**A target density among crystals of two elements**

We search 12 crystals of two elements for a density of 5.969 g/cm³, within 0.200 g/cm³. Candidates are calculated one by one with PET-MAD-S 1.6 in UPET 0.3.1.

The mean atomic mass of every candidate is known in advance. It is listed below.

```
candidate,structure,mean atomic mass (u)
RhSn,NiAs type,111
ZrC,WC type,52
YBi2,Cmce,169
InRh,CsCl type,109
Li3Mg5,Im-3m,18
Zn3Sb2,Pn-3m,88
TiTe,NiAs type,88
RuSe2,Pnnm,86
CuI,zinc blende,95
Al4Cu15,P4/mmm,56
CsBr,CsCl type,106
LaAu,CsCl type,168
```

A guide for crystals of two elements: when the mean atomic mass is higher, the density is mostly higher. Earlier results show this. First comes Li3Mg5, with a result of 1.417 g/cm³. The result falls short of the target, so a higher mean atomic mass is needed. Zn3Sb2 has 88 u and gives 5.880 g/cm³. The target was 5.969 g/cm³, and this crystal meets it. We stop after two runs.